### Target transverse strain of CoAgAu2Sn4 (P2/m): determination of the strain along [010] under uniaxial stress

The strain along [010] under uniaxial stress is sought at which CoAgAu2Sn4 (P2/m) has a transverse strain of −0.395 % within 0.040 %. Each run is a PBEsol calculation in VASP. Calculations are available only at -1, -0.5, +0.5 and +1 %.

Starting at −1 % gives 0.390 %. So far the value is too high, and a crystal that is stretched in one direction usually shrinks across it. This points to +0.5 %, which gives −0.183 %. A straight line through the last two runs reaches the target at about +1.05 %. The nearest available setting, +1 %, gives −0.372 %. The result is within the tolerance, so the search stops here, after three runs.